Finding the biaxial strain in the (0001) plane that gives Al2GaInN4 (P3m1) the wanted strain normal to the plane

So here's the problem: for Al2GaInN4 (P3m1), what biaxial strain in the (0001) plane gives a strain normal to the plane of 1.0 %, to within 0.1 %? We'll work it out with PBE calculations in Quantum ESPRESSO. We can only run the calculation at a fixed set of settings, namely -2, -1, +1 and +2 %.

We start at -1 % and get 0.5 %. The current value is too low. It is known that a crystal that is stretched in a plane usually gets thinner across it. Following that, the next setting is -2 %, with a result of 1.0 %. This is close enough to the target of 1.0 %, and we can stop.